Which biaxial strain in the (001) plane gives CoSi (P2_13) a volume per atom of 11.264 Å³ within 0.030 Å³? Calculations with PBE in VASP answer this. No settings other than -1.5, 0, +1.5 and +3 % can be run.

Starting from 0 % gives 10.861 Å³.

The value so far is too low. Since stretching a crystal usually gives it more volume, the next run uses +1.5 %, which gives 11.065 Å³.

By a linear estimate, the target lies at about +3.0 %. The next run uses +3 %, the nearest available, and gives 11.279 Å³.

This meets the target within the tolerance, which ends the search.